Identifying a crystal with the target elastic constant C11 among crystals of space group P4/mmm that contain palladium

The aim is to find, among 13 crystals of space group P4/mmm that contain palladium, a crystal whose elastic constant C11 is within 5 GPa of 206 GPa. Each candidate is calculated in turn with PET-OMat-S in UPET. The table lists the formation energy of each candidate from previous calculations.

```
candidate   formation energy (eV/atom)
Ni2PdRuSi8                     -0.3357
NiPd                            0.0229
Fe5Co3Pd2                      -0.0406
HfZnPd6                        -0.6167
LiPd2Bi                        -0.3298
Ta6PdPt                        -0.1987
FeCo2Pd                         0.0225
Fe4CoPd5                       -0.0351
V2FePd                         -0.1611
CuPd2Sn                        -0.3777
Al4NiPd                        -0.4507
FeAgPd6                        -0.0804
MnNi5Pd6                       -0.0164
```

Previous results for crystals of space group P4/mmm that contain palladium link a higher formation energy mostly to a higher elastic constant C11, and the choice is based on this.

The search begins with Fe5Co3Pd2, with an elastic constant C11 of 234 GPa. This is too high, so a crystal with a lower formation energy follows: V2FePd (-0.1611 eV/atom), which gives 330 GPa. Against the rule of thumb, V2FePd moved the result away from the target. The formation energy is evidently not the only factor, and the search goes on. A lower formation energy should lower the result, so HfZnPd6 (-0.6167 eV/atom) is calculated next, giving 203 GPa. It is thus the crystal sought, identified after three runs.